Adjustment of strain along [0001] under uniaxial stress for a prescribed mean nearest-neighbour distance of Be2CdHgS4 (P3m1)

For Be2CdHgS4 (P3m1), the strain along [0001] under uniaxial stress is to be found at which the mean nearest-neighbour distance equals 2.239 Å to within 0.001 Å. The question is answered by calculations with PBEsol, using SIESTA 5.4.2. No settings other than -1.5, -0.75, 0, +0.75 and +1.5 % were considered in the calculations.

The first run, at 0 %, gives 2.230 Å.

The next run used +0.75 %, which gave 2.234 Å. This setting was chosen on the side indicated by physics, since stretching a crystal usually moves its atoms apart and the preceding value was too low.

By a linear estimate from the last two runs, the target lies at about +1.69 %. The run is made at the nearest available setting, +1.5 %, and gives 2.239 Å.

The target 2.239 Å is thereby reached within the tolerance, and no further runs were made.